Finding the strain along [110] under uniaxial stress at which Al5Ni2 (I4/mmm) reaches a target volume per atom

Exercise: at which strain along [110] under uniaxial stress does the volume per atom of Al5Ni2 (I4/mmm) reach 13.884 Å³, within 0.010 Å³? Calculations with MACE-MPA-0 in MACE 0.3.16 answer this. The search is restricted to -1.2, 0, +1.2 and +2.4 %, since no other settings can be run.

We begin at +1.2 % and obtain 14.028 Å³. So far the result is too high, and stretching a crystal usually gives it more volume. This points to 0 %, which gives 13.950 Å³. A linear estimate gives about -1.0 %. The nearest setting that can be run is -1.2 %. It gives 13.888 Å³. This is within the tolerance, and the search stops here, after three runs.